Locating the biaxial strain in the (110) plane at which Ta (bcc) reaches a target mean nearest-neighbour distance

The question is which biaxial strain in the (110) plane brings the mean nearest-neighbour distance of Ta (bcc) to 2.81 Å, within 0.01 Å. Calculations with TPSS in VASP answer it. The available settings are limited to 0, +1.5, +3 and +4.5 %.

At 0 % the result is 2.86 Å. Run one sat at the edge of the available settings and came out too high. With one side left to search, +3 % is next. Result: 2.83 Å. From a straight line through the two latest results, the target is expected near +5.0 %. At +4.5 %, the nearest setting available, the result is 2.81 Å. The target is 2.81 Å, and this result is within tolerance. The search ends after three runs.